At which share of Ge replaced by Si does the lattice parameter a of PdGe (Pnma) come to 5.702 Å, within 0.001 Å? This is determined with PET-OMAD-S in UPET 0.3.1. The accessible settings are limited to 0, 6.25, 12.5 and 25 %.

The first run, at 6.25 %, gives 5.719 Å.
This is too high, and one run does not show which way to go, so a second run is made at 12.5 %. It gives 5.717 Å.
The result moved toward the target without reaching it, so we continue to 25 %, which gives 5.702 Å.
This meets the target within tolerance, which ends the search.